Search across crystals that contain lithium for a given volume per atom

Which of the 9 crystals that contain lithium has a volume per atom of 11.687 Å³, to within 0.600 Å³? The volume per atom is calculated for one candidate at a time with MACE-MPA-0 in MACE.

For all candidates, the mean atomic mass is available in advance:

```
candidate              mean atomic mass (u)
LiNbO3 (P4/mbm)                       29.57
Rb3LiO2 (Pn-3m)                       49.22
Ba2Li2Mg2O5 (P-3m1)                   37.92
NaLiSe (half-Heusler)                 36.30
Li3SbS4 (I-42m)                       33.85
Na7LiSe4 (P-43m)                      40.31
LiY3Te2S3 (P-62m)                     69.45
Li6NCl3 (P-3m1)                       16.20
LiFeO2 (R3m)                          23.70
```

The search draws on a trend seen in earlier results for crystals that contain lithium, where a higher mean atomic mass mostly comes with a larger volume per atom.

The calculation for LiY3Te2S3, the first candidate, yields a volume per atom of 39.250 Å³. The result lies above the target. We therefore move to a lower mean atomic mass and try LiFeO2 (23.70 u), which gives 10.050 Å³. From the last two results, a linear estimate places the target at about 26.26 u in mean atomic mass. Among those left, LiNbO3 is nearest, with 29.57 u, and returns 11.830 Å³. As this falls within the tolerance, the search ends with this crystal after three runs.